Which of 9 crystals that contain molybdenum has a mean nearest-neighbour distance of 2.743 Å, within 0.020 Å? To answer this, I calculated the mean nearest-neighbour distance of one candidate after another with PET-MAD-S 1.6 in UPET. The table below gives the known mean atomic mass for every candidate.

```
candidate          mean atomic mass (u)
TaMo2N3 (R32)                     69.15
Ta2W2MoN5 (P3m1)                  89.56
HfW2MoN4 (P-3m1)                  87.27
NaMoSO (R3m)                      41.75
TiRu6Mo (P-6m2)                   93.78
AlAgMo2O8 (P2)                    37.90
Ba2CaMoO6 (Fm-3m)                 50.67
NbMo (Cmme)                       94.43
Ti2VMoSi8 (C222)                  38.94
```

Earlier results for crystals that contain molybdenum show that those with a higher mean atomic mass mostly have a larger mean nearest-neighbour distance. I used this to guide the choice of the next candidate.

The first candidate is Ti2VMoSi8, whose mean nearest-neighbour distance comes out as 2.496 Å. The value is below the target. Moving to a higher mean atomic mass, I calculated TaMo2N3, whose mean atomic mass is 69.15 u, and found 2.196 Å. The result of TaMo2N3 departs from the expected trend and moves away from the target, so more than the mean atomic mass is involved. The search went on. To raise the result, I turned to TiRu6Mo, which has a higher mean atomic mass of 93.78 u. Its result is 2.681 Å. Since the result falls short of the target, the next candidate has a higher mean atomic mass. I took NbMo (94.43 u) and obtained 2.732 Å. The search therefore ends here, with this crystal as the one sought.